For AlGa2N3 (P3m1), we search for the strain along [0001] under uniaxial stress that brings the minimum direct gap to 2.745 eV, accepting any result within 0.010 eV. All runs use r2SCAN in GPAW 26.7.0. Before these calculations, all structures were relaxed with a different method, PBEsol. Runs are available at 0, +0.8, +1.6 and +2.4 % and at no other settings.

The search opens with a run at 0 %, which gives 2.969 eV. With the first run at a limit of the range and its value too high, the remaining choices all lie on one side. The run at +0.8 % yields 2.900 eV. Drawing a straight line through the last two points puts the target near +2.60 %. We run the closest available setting, +2.4 %, and obtain 2.746 eV. This is within the tolerance, so the search is complete.